### Tuning the volume per atom of LiNbO3 (R3c) by pressure

The aim is to find the pressure that brings the volume per atom of LiNbO3 (R3c) to 10.399 Å³, within 0.020 Å³. Each run is a PBEsol calculation in Quantum ESPRESSO 7.5. For reference, the available settings are 0, 1.5, 3 and 6 GPa, and no others.

A first run is made at 0 GPa. The result is 10.521 Å³. The value so far is too high. Since pressure lowers the volume per atom, the next run moves to 3 GPa, which gives 10.265 Å³. A linear estimate from the last two runs puts the target near 1.4 GPa. The closest setting that can be used is 1.5 GPa, and it gives 10.389 Å³. The value is now close enough to 10.399 Å³, and the search ends after three runs.